For Ca (fcc), the mean nearest-neighbour distance depends on the pressure. The aim is a mean nearest-neighbour distance of 3.903 Å, within 0.006 Å. We calculate it with PET-MAD-S 1.6 in UPET. Calculations are available only at the following settings: 0, 0.5, 1 and 2 GPa.

We begin at 0 GPa. The result is 3.936 Å.

So far the result is too high. It is known that pressure usually brings the atoms closer together. The search therefore moves to 1 GPa. The value there is 3.867 Å.

On a linear estimate, the target lies at about 0.48 GPa. The nearest setting we can use is 0.5 GPa. There the value is 3.900 Å.

This is within the tolerance. No further run is needed.